A target maximum atomic spin moment among films that contain cobalt

For 13 films that contain cobalt, the maximum atomic spin moment is calculated with r2SCAN in VASP, candidate by candidate, until one reaches 3.220 μB within 0.100 μB. These calculations start from structures relaxed with another method, PBE.

Values of the density of states near the Fermi level, known from earlier calculations, are available for every candidate:

```
candidate,crystal structure,film,DOS within 0.2 eV of the Fermi level (states/eV per atom)
Co2PtRuSi4(100),–,"9 Å, Pt at the surface",0.4
Al2CoPt(110),P4/mmm,6.4 Å,0.4
Co3Ni2RhIr2(100),–,"10 Å, Rh at the surface",1.0
MnCo3(110),Pmmm,6.1 Å,0.8
V3GaCo3Si2(110),–,"12 Å, Ga at the surface",0.4
Co3Ni2PtIr2(100),–,"10 Å, Pt at the surface",0.9
CoRuSi2(100),P2_1,9.2 Å,0.4
AlCoCu(110),half-Heusler,5.9 Å,0.5
AlCoAg(11-20),P3m1,7.0 Å,0.4
Li2MnCoAs2(001),P-4m2,18.7 Å,0.5
MnFe2Co(110),P4mm,8.0 Å,0.8
CoAuSe4(010),P2_1/c,12.0 Å,0.4
Fe3Co2Pt(110),P4/mmm,5.9 Å,0.6
```

In films that contain cobalt, the maximum atomic spin moment is mostly larger when the density of states near the Fermi level is higher, as earlier results show. The search uses this trend to pick candidates.

For MnCo3(110), the first candidate, the result is 3.875 μB. Since the value is above the target, a crystal with a lower density of states near the Fermi level is chosen next. This is Fe3Co2Pt(110), at 0.6 states/eV per atom, and it gives 3.208 μB. That is within the tolerance, which ends the search with this crystal.